The aim here is to find which of 9 crystals of space group I-4 has a band gap of 7.42 eV within 0.20 eV, calculating the band gap with HSE06@PBE in GPAW 26.7.0 for one candidate at a time. Each structure entered these calculations after a prior relaxation with PBE. The following table gives the known mean atomic mass of each candidate.

```
candidate   mean atomic mass (u)
AlGaAg2Te4                   103
ZnGaInTe4                    109
AlGaAg2S4                     55
Mg4NbInO8                     31
LiLaZrHfO6                    51
NaLiB2O4                      14
LiGeBO4                       22
K2CdSiSe4                     67
AlIn4P5                       64
```

The choice of candidates was guided by a trend seen earlier for crystals of space group I-4: where the mean atomic mass is higher, the band gap is mostly smaller. AlIn4P5 is taken first, and its band gap comes to 1.59 eV. Being too low, the result leads to NaLiB2O4, a candidate with a lower mean atomic mass of 14 u. Its calculation gives 8.54 eV. The two most recent results, joined by a straight line, point to a mean atomic mass near 22 u, and LiGeBO4, with 22 u the closest of those left, gives 6.42 eV. Taken together, the results so far and the rule guiding the search place the sought crystal at a mean atomic mass between 14 u and 22 u. None of the untried candidates falls in that interval, so the search ends here without a match. The nearest result was that of LiGeBO4, at 6.42 eV.